The search covers 15 crystals of four elements, looking for a mean nearest-neighbour distance of 2.1150 Å within 0.0300 Å, and each candidate is calculated individually with PBEsol in VASP.

The table below gives the mean atomic mass of each candidate, which is already available.

\begin{tabular}{lrr}
\hline
candidate & structure & mean atomic mass (u) \\
\hline
NaLiNb2O6 & R3m & 31 \\
ZrHfWMo3 & R3m & 124 \\
SrYPd4C4 & F222 & 65 \\
Ga6As3PN2 & P1 & 59 \\
Ga2In2SeS3 & Pm & 68 \\
Sr2ZrHfO6 & Fm-3m & 54 \\
AlGa3Sb2As2 & Amm2 & 79 \\
CsRbAg4I6 & Amm2 & 118 \\
BaSn3Pb2O9 & P4/mmm & 70 \\
ReMoTe2S2 & Imm2 & 100 \\
Ag4TeSeS4 & Cm & 77 \\
Zr3Hf3AlGe & R-3 & 114 \\
Al2Ga4P3N3 & Pm & 39 \\
SiGeSn2S8 & Imm2 & 50 \\
AlIn4BP6 & P3m1 & 57 \\
\hline
\end{tabular}

The choice of candidates is guided by earlier results for crystals of four elements, in which a higher mean atomic mass has mostly gone together with a larger mean nearest-neighbour distance.

For the first candidate, BaSn3Pb2O9, the calculated mean nearest-neighbour distance is 2.2110 Å.

Being too high, this calls for a candidate with a mean atomic mass that is lower. Ga6As3PN2, at 59 u, gives 2.1206 Å.

This is the one we were after, which ends the search after two runs.